For CsPbCl3 (cubic perovskite), the aim is a density of 4.588 g/cm³, within 0.030 g/cm³. The question is what share of Cl replaced by Br gets there, and r2SCAN calculations in VASP answer it. Not every setting is open to calculation. Runs can be carried out at 0, 33.3, 66.7 and 100 % only.

At 33.3 %, the starting point, the result is 4.254 g/cm³. That is too low, and one run does not show which way to go, so a second run is made at 0 %. It gives 4.059 g/cm³. Drawing a straight line through the last two results points to roughly 90 %. The closest setting on offer, 100 %, yields 4.585 g/cm³. With that, the target of 4.588 g/cm³ is met within the tolerance after three runs.